Target: a density of 5.85 g/cm³ ± 0.01 g/cm³ for Ti6ZnSn (P-6m2), by adjusting the biaxial strain in the (11-20) plane. Calculations: PBEsol, VASP 6.6.1. Settings available for runs: -1, -0.5, 0, +0.5 and +1 %. Intermediate values are not covered.

The first run, at 0 %, gives 5.92 g/cm³.

The current result is too high, and stretching a crystal usually lowers its density. The search therefore moves to +0.5 % and obtains 5.89 g/cm³.

A straight line through the last two runs reaches the target at about +1.17 %. The nearest available setting is +1 %, which gives 5.85 g/cm³.

This meets the target of 5.85 g/cm³ within tolerance, and the search ends after three runs in total.